### Selecting among crystals of space group Fm-3m by their effective electron masses

Which of 12 crystals of space group Fm-3m reaches an effective electron mass of 0.37 mₑ within 0.02 mₑ? I address this with PBE calculations in GPAW 26.7.0, one candidate after another. All structures were relaxed with PBEsol prior to the calculations reported here.

I start from the band gap values of the candidates, known from earlier calculations and collected in the following table.

| candidate | band gap (eV) |
|---|---|
| ZrSnPb2O6 | 2.546 |
| Cs2NaInCl6 | 3.200 |
| Ba2HfTiO6 | 2.476 |
| Ba2TiPbO6 | 1.602 |
| HfTiPb2O6 | 2.425 |
| YTaGe2O6 | 1.341 |
| Ag2SeBr6 | 0.867 |
| ZrTiGe2O6 | 1.703 |
| Mg2TaAlO6 | 1.697 |
| TaAlGe2O6 | 2.073 |
| ScPb2BiO6 | 2.112 |
| Sr2GaSbO6 | 1.116 |

I guide the selection by a trend seen in earlier results for crystals of space group Fm-3m: a larger band gap mostly comes with a larger effective electron mass.

For the first candidate, Ag2SeBr6, the calculation gives 0.25 mₑ.

The value lies below the target, so I select YTaGe2O6, with a larger band gap of 1.341 eV. I find 0.29 mₑ.

From a linear estimate based on the last two results, I expect the target near a band gap of 2.289 eV. The nearest remaining candidate is HfTiPb2O6, at 2.425 eV, which yields 0.80 mₑ.

Following a straight line through the last two results, the target should lie near a band gap of 1.511 eV. The closest remaining candidate, Ba2TiPbO6 at 1.602 eV, gives 0.38 mₑ.

I therefore take this crystal as the one I was looking for, since its result meets the target within the tolerance. In total I made four runs.